The task was to find a crystal with an effective electron mass of 0.176 mₑ, within 0.010 mₑ, among 9 crystals of space group I-42d. Calculations used GLLB-SC in GPAW, one crystal after another. The geometries came from an earlier relaxation with r2SCAN.

We started from earlier results. The table gives the minimum direct gap for each candidate.

```
candidate  minimum direct gap (eV)
AlInAs2                      1.630
NaGaTe2                      2.789
GaAgTe2                      0.805
MgGeAs2                      1.612
Ga2GeS                       1.439
SnS2                         3.578
GaAgSe2                      1.112
AlInP2                       2.904
AgGaS2                       2.305
```

The choice followed earlier results for crystals of space group I-42d. In these, the effective electron mass was mostly larger where the minimum direct gap was larger.

The search began with GaAgSe2, which gave 0.090 mₑ.

Below the target. A crystal with a larger minimum direct gap was needed. We took AlInAs2 (1.630 eV), which gave 0.083 mₑ.

AlInAs2 did not follow the rule. Its result moved away from the target. Minimum direct gap alone did not decide the outcome. We continued. Being too low, this result points to a crystal with a larger minimum direct gap. The choice falls on AgGaS2 (2.305 eV), which yields 0.180 mₑ.

This was the one. It met the target of 0.176 mₑ, and the search ended after three runs.